The task was to determine at which share of Be replaced by Mg BeTe (zinc blende) has a mean nearest-neighbour distance of 2.4315 Å to within 0.0200 Å. I answered it with PBEsol runs in Quantum ESPRESSO 7.5. I can only run calculations at the following settings: 0, 25, 75 and 100 %.

At 75 %, the first result was 2.5897 Å.

With the value too high and only one run done, I chose 100 % as a probe. It gave 2.7878 Å.

Since the value moved away from the target, I went to 25 % on the opposite side and obtained 2.4995 Å.

A straight line through the last two runs reaches the target at about 7 %. The nearest available setting is 0 %, which gave 2.4279 Å.

The result lies within the tolerance of the target, so no further runs are needed.